Here's the question: at which biaxial strain in the (0001) plane does the density of Al3GaInP5 (R3m) reach 3.208 g/cm³, to within 0.008 g/cm³? We answer it with SCAN calculations in VASP. Here the choice is fixed in advance: a run is possible at 0, +1.2, +2.4 and +3.6 % and at no other setting.

First we try 0 %, which gives 3.269 g/cm³.

With the value too high, and given that stretching a crystal usually lowers its density, the next setting to try is +1.2 %. It gives 3.212 g/cm³. That is within the tolerance, so we stop.